We search 10 crystals of space group C2/m for one whose Debye temperature equals 274.0 K within 10.0 K. Each candidate in turn gets a calculation with PET-OMat-S in UPET.

We know the volume per atom of each candidate from earlier calculations, and the table shows these values.

| candidate | volume per atom (Å³) |
|---|---|
| GeSn4PbTe6 | 32.36 |
| Sn7TeSe6 | 28.47 |
| Ta2O5 | 18.64 |
| AgHgPd2 | 17.31 |
| Hf4CdPt | 20.59 |
| ZrTaNb4N6 | 11.21 |
| SnPb5Se3S3 | 28.16 |
| NaNiO2 | 10.23 |
| Al2NiRh | 13.47 |
| LiPSe2 | 21.59 |

The choice follows a trend from earlier results for crystals of space group C2/m: those with a larger volume per atom mostly have a lower Debye temperature. The search starts with Al2NiRh, whose Debye temperature comes out as 381.5 K. Since the value is too high, we choose Hf4CdPt, with a larger volume per atom of 20.59 Å³. The calculation gives 223.8 K. A linear estimate from the last two results points to a volume per atom near 18.32 Å³. The closest remaining candidate is Ta2O5 (18.64 Å³), which yields 268.3 K. The crystal thus fulfils the condition, and the search ends after three runs.